**Picking one crystal from films that contain indium by its electron affinity**

Among 14 films that contain indium, one with an electron affinity of 4.242 eV, within 0.060 eV, is sought. Each candidate gets its own r2SCAN calculation in GPAW. The crystal structures had been relaxed with PBEsol before these calculations.

From earlier calculations, band gap for each candidate is as follows.

| candidate | crystal structure | film | band gap (eV) |
|---|---|---|---|
| In2Tl3I5(110) | – | 15 Å, In at the surface | 1.207 |
| LiInS2(11-20) | – | 8 Å, S at the surface | 2.967 |
| NaInI2(010) | – | 12 Å, Na at the surface | 1.619 |
| Ga4InAs5(100) | I-4 | 9.1 Å | 1.032 |
| InCuSe2(110) | I-42d | 8.2 Å | 0.908 |
| InTlI2(010) | – | 12 Å, Tl at the surface | 1.522 |
| GaInSbP(11-20) | P3m1 | 6.3 Å | 0.891 |
| AlGaInP3(11-20) | P3m1 | 7.9 Å | 1.632 |
| GaInBP3(11-20) | P3m1 | 7.5 Å | 1.105 |
| InAuCl2(001) | – | 9 Å, Au at the surface | 3.015 |
| In3As2P(11-20) | P3m1 | 4.2 Å | 1.873 |
| GaIn4P5(100) | Imm2 | 8.2 Å | 1.555 |
| GaIn2P3(100) | I-4m2 | 8.1 Å | 1.433 |
| InAs(110) | – | 9 Å, As at the surface | 1.181 |

The choice follows earlier results for films that contain indium: those with a larger band gap mostly have a smaller electron affinity.

The first candidate is In3As2P(11-20). Its electron affinity comes out as 3.520 eV. To raise the result, the next crystal has a smaller band gap: Ga4InAs5(100), at 1.032 eV. Its calculation gives 4.133 eV. That is below the target, so the next candidate should have a smaller band gap: InCuSe2(110), whose band gap is 0.908 eV. It gives 4.259 eV. This is the crystal sought, and the search ends.